### Choosing the biaxial strain in the (001) plane for a desired volume per atom in Ga3InSb2As2 (Pm)

At which biaxial strain in the (001) plane does the volume per atom of Ga3InSb2As2 (Pm) come to 26.382 Å³, within 0.020 Å³? This is determined here with CHGNet 0.3.0+D3(BJ) calculations carried out in the chgnet package. Only the settings -3, -2, -1 and 0 % are available for the runs.

At 0 %, the first run gives a value of 26.774 Å³. Stretching a crystal usually gives it more volume, as is known from physics. With the current value too high, this fixes the side on which the next setting lies, and −2 % was therefore run. Its result was 26.526 Å³. Drawing a straight line through the last two runs places the target near −3.2 %. The closest setting that can be used is −3 %, and there the result is 26.372 Å³. This result lies close enough to the target, so no further runs are needed.

All runs described in this section appear in the following table, listed in the sequence in which they were made.

\begin{tabular}{lr}
\hline
strain (\%) & volume per atom (Å³) \\
\hline
0 & 26.774 \\
-2 & 26.526 \\
-3 & 26.372 \\
\hline
\end{tabular}